Which of 9 crystals that contain ruthenium has a band gap of 2.32 eV, within 0.06 eV? Calculations with HSE06@PBE in GPAW 26.7.0, one candidate at a time, can find out. Structural relaxation was done beforehand, with PBEsol. Already on hand for all candidates is the mean atomic mass, given below.

| candidate | mean atomic mass (u) |
|---|---|
| Ba3LiRuO6 (R-3c) | 56 |
| RuP4 (P-1) | 45 |
| RuSe2 (Pa-3) | 86 |
| RuP4 (P2_1/c) | 45 |
| RuSi (P2_13) | 65 |
| Ca2LaRuO6 (R-3) | 42 |
| RuSO (Pmn2_1) | 50 |
| Ca3LiRuO6 (R-3c) | 29 |
| ZrRuN2 (R-3m) | 55 |

A useful pattern holds for crystals that contain ruthenium in earlier results: a higher mean atomic mass mostly comes with a smaller band gap. The search starts with ZrRuN2, which gives 1.71 eV. Since the value is below the target, Ca2LaRuO6 follows, its mean atomic mass of 42 u being lower. It returns 2.35 eV. That matches the target of 2.32 eV, so this crystal is the one sought.